### Search for a target density among crystals of space group Pm

Calculations with PBE+D3(BJ) in CP2K, made for one candidate at a time, are used to identify which of 11 crystals of space group Pm has a density of 4.60 g/cm³, within 0.10 g/cm³.

The table below gives the mean atomic mass of each candidate, which is available in advance.

| candidate | mean atomic mass (u) |
|---|---|
| Bi4Sb4Te3Se3S6 | 106.75 |
| Zn3HgSe4 | 89.08 |
| Sn4Se3S5 | 72.67 |
| AlGa3C2O2 | 36.52 |
| Si4GeSnC2 | 40.96 |
| Bi2Sb2Te3Se3 | 128.12 |
| Zn4Te2SeS | 78.47 |
| Cd4Te2SeS | 101.98 |
| Hg4Te2SeS | 146.07 |
| InCu2Ag | 87.45 |
| BiSb3Te2Se4 | 114.53 |

Previous results show a trend within crystals of space group Pm: a higher mean atomic mass mostly goes with a higher density. The search uses this to choose. For the first candidate, Zn3HgSe4, the density comes out as 6.08 g/cm³. Because the last result is too high, Sn4Se3S5 is chosen next for its lower mean atomic mass, 72.67 u. It yields 5.08 g/cm³. A lower mean atomic mass is needed after this high result, and Si4GeSnC2, at 40.96 u, is calculated next, giving 4.08 g/cm³. The search ended without a match. Based on the results gathered and the rule that guided the search, the wanted crystal was expected to have a mean atomic mass between 40.96 u and 72.67 u, yet none of the untried candidates fell within that range. The closest result was that of Sn4Se3S5, at 5.08 g/cm³.